The question is which of 8 crystals that contain selenium has an effective hole mass of 0.31 mₑ, within 0.01 mₑ. The effective hole mass is calculated with revPBE+D3(BJ) in SIESTA, one candidate at a time.

The table below lists the minimum direct gap of every candidate, taken from earlier calculations.

| candidate | structure | minimum direct gap (eV) |
|---|---|---|
| ZnCd2Te2Se | P3m1 | 0.7 |
| MgSe | rock salt | 2.9 |
| Ga3InSe4 | P3m1 | 0.6 |
| CaMgTeSe | R3m | 2.3 |
| MgCd2Te2Se | P3m1 | 0.8 |
| SrMgTeSe | R3m | 2.2 |
| Ga8Te2Se3S3 | P3m1 | 0.4 |
| Al8Te2Se3S3 | P3m1 | 1.3 |

Earlier results for crystals that contain selenium show that those with a larger minimum direct gap mostly have a larger effective hole mass. The choice of candidate follows this rule.

Starting with MgSe, the result is 0.36 mₑ. Since the result lies above the target, the next candidate should have a smaller minimum direct gap. The choice is CaMgTeSe (2.3 eV), giving 0.39 mₑ. Against expectation from the minimum direct gap, the result for CaMgTeSe lies further from the target. Further candidates follow. Since the result is too high, Al8Te2Se3S3 is taken next, with its smaller minimum direct gap of 1.3 eV. It gives 0.31 mₑ. With this value inside the tolerance, the search is complete after three runs.